# Band gap across crystals that contain tin: finding a match to the target

Out of 8 crystals that contain tin, which one has a band gap of 1.37 eV within 0.05 eV? Candidates are calculated one at a time with PBE in GPAW 26.7.0 to answer this. Before these calculations, all structures had been relaxed with PBEsol. Below are the candidates together with their mean atomic mass, which is known already.

| candidate | mean atomic mass (u) |
|---|---|
| NbInSn2O6 (P4/mmm) | 54.1 |
| Si5SnC6 (R3) | 27.6 |
| SnPbBi2O6 (Pmm2) | 84.0 |
| InAuSn (R-3m) | 143.5 |
| Cs2GeSnCl6 (P4/m) | 67.0 |
| SiGeSn4O8 (P3m1) | 50.3 |
| GeSnS2 (P4/mmm) | 63.9 |
| Mn3Sn (P6_3/mmc) | 70.9 |

Among crystals that contain tin, earlier results indicate that a higher mean atomic mass usually goes with a smaller band gap. That trend is used to guide the search.

The search begins with Cs2GeSnCl6, for which the band gap is 0.58 eV. As the result lies below the target, the search continues with Si5SnC6, where the mean atomic mass is lower at 27.6 u, and obtains 2.36 eV. A straight line through the last two results puts the target at a mean atomic mass of about 49.5 u. Of the remaining candidates, SiGeSn4O8 comes closest at 50.3 u, and it gives 1.36 eV. This crystal fits the requirement, so no further candidates need to be checked.